Calculations with sX-LDA in VASP, one candidate at a time, should find which of 11 crystals that contain selenium has a band gap of 3.2 eV within 0.1 eV. We use crystal structures that r2SCAN relaxed beforehand.

The table below lists the mean atomic mass of each candidate, which is already known:

| candidate | structure | mean atomic mass (u) |
|---|---|---|
| Cd2HgSe3 | P3m1 | 110.4 |
| ZnCu2GeSe4 | Aem2 | 72.6 |
| Cd2TeSe | P4/nmm | 107.8 |
| NaLi2TaSe3S | Cm | 60.8 |
| Ga2Se3 | Cc | 75.3 |
| HgSe | rock salt | 139.8 |
| HgSe | zinc blende | 139.8 |
| Cd3TeSeS | Imm2 | 96.0 |
| Li3TaSe3S | R3m | 58.8 |
| Cd5Se4S | R3m | 91.0 |
| Cd2Pb2Te3Se | P3m1 | 137.6 |

Among crystals that contain selenium, a higher mean atomic mass mostly goes with a smaller band gap, as earlier results show. The search uses this to choose its candidates. The search starts with Cd2TeSe, whose band gap comes out as 0.0 eV. Too low, so we pick a crystal with a lower mean atomic mass, namely Li3TaSe3S at 58.8 u. It yields 3.1 eV. That matches the target of 3.2 eV, and the search stops after two runs.